Screening crystals that contain tellurium for a target density

Using VASP 6.6.1 with r2SCAN+D3(BJ), 13 crystals that contain tellurium are screened one at a time for a density of 3.84 g/cm³, within 0.20 g/cm³.

Known values of mean atomic mass for all candidates are given in the following table.

| candidate | structure | mean atomic mass (u) |
|---|---|---|
| AsTeI | P3m1 | 109.81 |
| Te2C | R-3c | 89.07 |
| BiTe2 | C2/m | 154.73 |
| WTeS | Pm | 114.50 |
| P8TeSe11 | P1 | 62.20 |
| Re4Te5Se3 | Pm | 134.98 |
| As2Te3 | C2/m | 106.53 |
| ZrSn3Te8 | Cm | 122.35 |
| Mg6Te5Se | P31m | 71.90 |
| BiSbTeSe2 | R3m | 123.26 |
| Ti2Te5Se | Pm | 101.59 |
| SnTeSe | P6_3mc | 108.43 |
| Bi6Te3Se2S4 | Cm | 128.19 |

Among crystals that contain tellurium, a higher mean atomic mass has mostly gone with a higher density in earlier results, and the search uses this as a guide.

Run 1: WTeS, with 8.54 g/cm³. Next, P8TeSe11, picked for its lower mean atomic mass of 62.20 u because the last value was too high. It returns 3.99 g/cm³. The crystal meets the requirement, so no further candidates are checked. Total: two runs.